Point defects in crystals that contain vanadium: locating a target change in volume per atom

Among 9 point defects in crystals that contain vanadium, the one sought has a change in volume per atom of −0.9 %, allowing 0.1 %. Its change in volume per atom is obtained candidate by candidate with r2SCAN+D3(BJ) in VASP.

Known values of the distance to the site's neighbours from earlier calculations are collected for all candidates here.

```
candidate  crystal structure                      defect  mean distance to neighbours (Å)
VWTe2S2                P-6m2  Sb-doped, cell of 24 atoms                            2.600
VWSe2S2                 P3m1   N-doped, cell of 24 atoms                            2.003
ZrVSe2S2               P-3m1   N-doped, cell of 24 atoms                            2.057
VMoS4                  P-6m2  Al-doped, cell of 24 atoms                            2.395
VSnSe2S2               P-3m1  In-doped, cell of 24 atoms                            2.574
Zr2TiVS8               P-3m1  Se-doped, cell of 36 atoms                            2.574
VWMo2S8                 Pmm2                    6.25% As                            2.532
VMoTe3Se                P3m1   P-doped, cell of 24 atoms                            2.376
VS2                CdI2 type   P-doped, cell of 27 atoms                            2.359
```

Among point defects in crystals that contain vanadium, a larger distance to the site's neighbours has mostly gone with a larger change in volume per atom in earlier results, and the search uses this to choose.

A first calculation, for Se-doped Zr2TiVS8, yields 0.6 %. Since the result exceeds the target, Al-doped VMoS4 follows, its distance to the site's neighbours being smaller at 2.395 Å. The result is 0.7 %. Against expectation, the result for Al-doped VMoS4 moves away from the target, so distance to the site's neighbours is not the only influence. Since the result exceeds the target, P-doped VS2 follows, its distance to the site's neighbours being smaller at 2.359 Å. The result is −0.9 %. This crystal matches the target of −0.9 % and is the one that was looked for. The search ends after three runs.